### Finding a target mean nearest-neighbour distance for Ga2BAs2P (Imm2) by varying the biaxial strain in the (001) plane

Here we search for the biaxial strain in the (001) plane that gives Ga2BAs2P (Imm2) a mean nearest-neighbour distance of 2.2065 Å, with a tolerance of 0.0010 Å, by running HSE06 calculations in VASP 6.6.1. Runs are available at 0, +1, +2 and +3 % and at no other settings.

Our starting point is 0 %, which gives 2.1813 Å.

The value so far is too low. We know that stretching a crystal usually moves its atoms apart, so the next setting to try is +1 %. It gives 2.1899 Å.

The straight line through our last two points crosses the target near +2.9 %. Running at +3 %, the closest setting, gives 2.2072 Å.

That is within the tolerance, and no further runs are needed.